# Screening crystals of space group R3 by volume per atom

I looked for one of 9 crystals of space group R3 with a volume per atom of 12.80 Å³ within 0.07 Å³, calculating the candidates one by one with PBE+U in VASP.

Here are the candidates with their mean atomic mass, which we already know:

```
candidate    mean atomic mass (u)
Ti2CrNiO6                      30
Mn2CoMoO6                      36
Fe2SnBiO6                      54
Mg3Co3B4O12                    22
CsMnAs3O9                      40
VNiBi2O6                       62
CrCo3Bi4O12                    63
CrRh2BiO6                      56
Mn2NiWO6                       45
```

Past results for crystals of space group R3 show the mean atomic mass and volume per atom rising together for the most part, with a higher mean atomic mass generally meaning a larger volume per atom. That shaped the order of the search.

1. First up was CrRh2BiO6, at 11.99 Å³.
2. The value falls short, which calls for a higher mean atomic mass. VNiBi2O6, with 62 u, gave 12.59 Å³.
3. Too low, so I moved to a crystal with a higher mean atomic mass, namely CrCo3Bi4O12 (63 u), which gave 12.76 Å³.

So this is the crystal in question, and the search ended after three runs.